Picking one of the crystals of two elements by its minimum direct gap

I searched 13 crystals of two elements for one with a minimum direct gap of 4.2 eV, allowing 0.2 eV either way. The minimum direct gap of each candidate came from a separate PW91 calculation in Quantum ESPRESSO 7.5. The structures were not relaxed with the same method. That step had been done with PBEsol beforehand.

What we did know from the start is the mean atomic mass of each crystal:

<table>
<tr><th>candidate</th><th>structure</th><th>mean atomic mass (u)</th></tr>
<tr><td>TlBr</td><td>rock salt</td><td>142.14</td></tr>
<tr><td>ZrO2</td><td>P4_2/nmc</td><td>41.07</td></tr>
<tr><td>SnC</td><td>P6_3mc</td><td>65.36</td></tr>
<tr><td>Sn3N4</td><td>P6_3/m</td><td>58.88</td></tr>
<tr><td>GaF3</td><td>R-3c</td><td>31.68</td></tr>
<tr><td>ScF3</td><td>R-3c</td><td>25.49</td></tr>
<tr><td>SiC</td><td>R3m</td><td>20.05</td></tr>
<tr><td>SiO2</td><td>C222_1</td><td>20.03</td></tr>
<tr><td>Si3N4</td><td>I-43d</td><td>20.04</td></tr>
<tr><td>WS3</td><td>P4/ncc</td><td>70.00</td></tr>
<tr><td>PbS</td><td>rock salt</td><td>119.63</td></tr>
<tr><td>Al2O3</td><td>R-3c</td><td>20.39</td></tr>
<tr><td>TiO2</td><td>P4_2/nmc</td><td>26.62</td></tr>
</table>

A helpful pattern from earlier work on crystals of two elements is that those with a higher mean atomic mass mostly have a smaller minimum direct gap. We can use that to decide which candidate to try.

I started with Sn3N4, which gives 0.2 eV. The value is too low. Going to a lower mean atomic mass leads to Si3N4 at 20.04 u, which gives 4.3 eV. This is close enough to the target of 4.2 eV, so the search ends here, after two runs.